**Sr2TiRuO6 (P4/mmm): volume per atom against strain along [100] under uniaxial stress**

Question: at which strain along [100] under uniaxial stress does the volume per atom of Sr2TiRuO6 (P4/mmm) reach 12.370 Å³, within 0.010 Å³? We answer this with SevenNet-l3i5 calculations in SevenNet. Runs are only possible at -3, -1.5, 0, +1.5 and +3 %.

We start at +3 %. The result is 12.505 Å³.

The search stands at a value that is too high. It is known that stretching a crystal usually gives it more volume. Following that, the next setting is 0 %. It gives 12.367 Å³.

That is close enough to 12.370 Å³. We stop after two runs.

For exactly 12.370 Å³, interpolation gives a setting of about +0.07 %.